# Finding the biaxial strain in the (001) plane that gives TiNbCo4 (F-43m) the wanted maximum atomic spin moment

Task: find the biaxial strain in the (001) plane at which the maximum atomic spin moment of TiNbCo4 (F-43m) reaches 0.293 μB, within 0.007 μB. Each trial is a PBE calculation in VASP. For this exercise, the available settings are limited to -1.5, -0.75, 0, +0.75 and +1.5 %.

At +0.75 %, the first run gives 0.391 μB. At this point the result is too high, but one run cannot show the direction. A second run at +1.5 % yields 0.427 μB. The last two runs, joined by a straight line, point to about -1.29 %. At -1.5 %, the nearest setting available, the result is 0.297 μB. With this, the result is within the tolerance and we stop after three runs.

Below, each run appears in the order it was made.

```
strain (%)	max. spin moment of an atom (μB)
0.75	0.391
1.5	0.427
-1.5	0.297
```